Target formation energy among crystals that contain titanium

This record asks which of 14 crystals that contain titanium has a formation energy of -0.40 eV/atom, to within 0.10 eV/atom. The formation energy is calculated for one candidate at a time with PBE in VASP 6.6.1. Earlier calculations give the following values of mean nearest-neighbour distance for the candidates:

```
candidate       structure  mean nearest-neighbour distance (Å)
HfTiO4             P4/nbm                                 1.93
Hf4Ti2C3N3             Pm                                 2.21
Ca2TiMoO6           Fm-3m                                 2.12
HfTi3Si4           P2_1/m                                 2.51
TiO2                 Pbca                                 1.89
ZrTi2C3              Immm                                 2.20
Ti3Ir3Si2Ge           P-6                                 2.51
TiNbAl2              R-3m                                 2.88
Ti3VO8              P-4m2                                 1.94
Ti2NbVO8             Pmmm                                 1.98
TiFeSb       half-Heusler                                 2.58
TiMo                 Pmm2                                 2.69
HfTi2NbO8            C2/m                                 2.01
Ti2NbCN2             P3m1                                 2.14
```

Earlier results for crystals that contain titanium show that those with a larger mean nearest-neighbour distance mostly have a higher formation energy, and this guided the choice of candidates.

Ti2NbCN2 is calculated first and gives -1.31 eV/atom.

The value is below the target, so HfTi3Si4 is chosen for its larger mean nearest-neighbour distance of 2.51 Å. Its result is -0.77 eV/atom.

On a linear estimate the target corresponds to a mean nearest-neighbour distance of about 2.76 Å. Among those left, TiMo lies closest with 2.69 Å. Its result is -0.08 eV/atom.

Taking the last two results as points on a straight line places the target at a mean nearest-neighbour distance near 2.61 Å. With 2.58 Å, TiFeSb is the nearest remaining candidate. It gives -0.37 eV/atom.

As this is close enough to the target of -0.40 eV/atom, no further crystals were examined.